The aim was to find the biaxial strain in the (100) plane that brings the volume per atom of Sc3AlInN5 (Cm) to 11.28 Å³, within 0.03 Å³. The calculations used r2SCAN in VASP. Runs can be performed at 0, +1.2, +2.4 and +3.6 %, and at no other setting.

The first run, at +2.4 %, gave 11.51 Å³.

So far the result is too high. It is known that stretching a crystal usually gives it more volume. The search therefore moves to 0 %. There the value is 11.10 Å³.

Drawing a straight line through the last two results gives about +1.1 % for the target. The closest setting available, +1.2 %, gave 11.30 Å³.

This meets the tolerance. In total, the search required three runs.